For Zn5Te2S3 (R3m), the strain along [11-20] under uniaxial stress required for a volume per atom of 23.206 Å³ within 0.009 Å³ is located by successive Stillinger-Weber runs in LAMMPS. Calculations are available only at the following settings: -3, -2, -1 and 0 %.

An initial run at 0 % gives 23.321 Å³.

The result so far is too high. Given that stretching a crystal usually gives it more volume, −1 % is chosen next and yields 23.262 Å³.

From a straight line through the last two runs, the target lies at about −1.9 %. The run at −2 %, the closest available setting, gives 23.201 Å³.

The target of 23.206 Å³ is thus reached within tolerance after three runs.